### Which pressure brings the lattice parameter c of B2PN (Cmm2) to a set value?

Which pressure gives B2PN (Cmm2) a lattice parameter c of 5.0107 Å, to within 0.0010 Å? Runs with PBE+D3(BJ) in Quantum ESPRESSO 7.5 settle the question. Only the settings 0, 1, 2, 3 and 4 GPa are available for runs.

At 0 GPa, the first calculation yields 5.0301 Å. The current value is too high. From physics we know that pressure usually shortens the lattice parameters, so 1 GPa is the sensible next choice. It yields 5.0216 Å. A straight line through the two latest points meets the target at roughly 2.3 GPa. At 2 GPa, the nearest setting, the result is 5.0138 Å. Still short of the target, you push on to 4 GPa. The result is 5.0007 Å. Since the results at 2 GPa and 4 GPa bracket the target, you try 3 GPa, which lies between them, and get 5.0065 Å. The target of 5.0107 Å lies between the results for 2 GPa and 3 GPa, which are neighbours among the available settings. Neither result falls within the tolerance, so the search ends without a match. The closest is 2 GPa with 5.0138 Å, and linear interpolation puts the target at about 2.4 GPa.